**Searching crystals that contain gallium for a target minimum direct gap**

Among 12 crystals that contain gallium, we look for one with a minimum direct gap of 2.1 eV within 0.2 eV. SCAN calculations in GPAW handle one candidate after the other. A prior relaxation with PBE provides the crystal structures for these calculations.

Below, we list the mean atomic mass that is already known for each candidate.

```
candidate          structure  mean atomic mass (u)
GaCuSe2                I-42d                    73
GaInN2                  R-3m                    53
Ga3As2P                 P3m1                    65
Al5GaN6                 P31m                    24
GaIn3S6                   R3                    61
AlGa2SbAs2             I-4m2                    73
Al2GaSb2As                Pm                    74
AlGa2SbP2              I-4m2                    58
Sc2GaInO6                 R3                    37
Al2GaAs2P               Imm2                    51
LaGaO3      cubic perovskite                    51
Ga2CdO4               spinel                    45
```

In earlier results, crystals that contain gallium whose mean atomic mass is higher mostly show a minimum direct gap that is smaller. The choice of candidates relies on this. For Ga3As2P, the first candidate, the calculation yields 0.9 eV. To raise the value, the next candidate is GaInN2, with a lower mean atomic mass of 53 u. It gives 0.9 eV. That is too low, so the next candidate has a lower mean atomic mass: Sc2GaInO6, at 37 u. It gives 3.6 eV. A linear estimate from the last two results places the target near a mean atomic mass of 46 u. The closest remaining candidate is Ga2CdO4, at 45 u, which yields 2.0 eV. This crystal reaches the target of 2.1 eV within the tolerance, and the search stops.